### Tuning the minimum direct gap of InAs (zinc blende) through the thickness of a film with (110) faces

The aim is to find the thickness of a film with (110) faces at which the minimum direct gap of InAs (zinc blende) reaches 0.748 eV, within 0.060 eV. Calculations with r2SCAN in GPAW are used to answer this. Only the settings 4.3, 8.6, 12.9 and 17.2 Å were available for the runs.

We start at 8.6 Å, where the calculation yields 1.153 eV.
The result exceeds the target, and one run is not enough to tell which way to go. At 17.2 Å, the second run yields 0.713 eV.
With 0.713 eV at 17.2 Å, the target of 0.748 eV is met. The search took two runs.